### Matching a target surface energy within films with (11-20) faces

Search among 9 films with (11-20) faces for a surface energy of 0.554 J/m² within 0.070 J/m², calculating one candidate at a time with MACE-MPA-0 in MACE 0.3.16.

Earlier calculations give the mean nearest-neighbour distance of each candidate:

| candidate | crystal structure | film | mean nearest-neighbour distance (Å) |
|---|---|---|---|
| ZrHfN2(11-20) | P-6m2 | 6.3 Å | 2.1582 |
| Ni3N(11-20) | P6_322 | 9.2 Å | 1.8441 |
| In3AsPN(11-20) | P3m1 | 8.0 Å | 2.3507 |
| CaAl2Si2(11-20) | P-3m1 | 4.2 Å | 2.5959 |
| CoPtSi4(11-20) | R-3m | 7.7 Å | 2.3273 |
| Al2GaInN4(11-20) | P3m1 | 4.9 Å | 1.8866 |
| WN(11-20) | WC type | 10.0 Å | 2.1112 |
| HfMoN2(11-20) | P-6m2 | 4.5 Å | 2.0749 |
| GaIn2As3(11-20) | P3m1 | 6.4 Å | 2.5555 |

In earlier results for films with (11-20) faces, the surface energy is mostly lower when the mean nearest-neighbour distance is larger. This is used to pick candidates. Start with Ni3N(11-20). Its surface energy is 2.116 J/m². The result is too high, so In3AsPN(11-20) follows, its mean nearest-neighbour distance larger at 2.3507 Å. Result 0.345 J/m². The last two results, joined by a straight line, reach the target at a mean nearest-neighbour distance of approximately 2.2909 Å. The next candidate is therefore CoPtSi4(11-20) (2.3273 Å), giving 1.353 J/m². The search ended without a match after three runs. From the results so far and the search rule, the wanted crystal should have a mean nearest-neighbour distance between 2.3273 Å and 2.3507 Å, but no untried candidate falls in that range. The closest result was that of In3AsPN(11-20), at 0.345 J/m².